A sequence of runs with SevenNet-0 in SevenNet 0.13.0 is carried out to identify the share of Zr replaced by Hf at which the volume per atom of ZrO2 (P4_2/nmc) equals 11.39 Å³ within 0.02 Å³. The settings considered here are restricted to 0, 25, 50, 75 and 100 %.

The search is begun at 50 %, where 11.52 Å³ is found.

As the value lies above the target and one run alone does not indicate the trend, 25 % is tried next, giving 11.63 Å³.

From a straight line through the two most recent results, the target is expected at about 80 %. The run is made at 75 %, the nearest available setting, and gives 11.40 Å³.

This lies within the tolerance, and the search was concluded after three runs.